The goal is the biaxial strain in the (100) plane at which Al2GaAs2P (Imm2) has a volume per atom of 21.788 Å³, to within 0.060 Å³. Each run uses r2SCAN in VASP 6.6.1. The available settings are -3, -2, -1 and 0 %. No others can be computed.

The first run, at 0 %, gives 21.985 Å³.
Current value: too high. Because stretching a crystal usually gives it more volume, we move to −2 %. Result: 21.371 Å³.
Assuming a straight line through the last two runs, the target falls at about −0.6 %. The nearest setting, −1 %, gives 21.671 Å³.
Result of the search: no setting fits. 21.788 Å³ sits between the values for the neighbours −1 % and 0 %, and both are too far off. The nearer is −1 %, at 21.671 Å³. Joining the two results by a straight line gives about −0.6 %.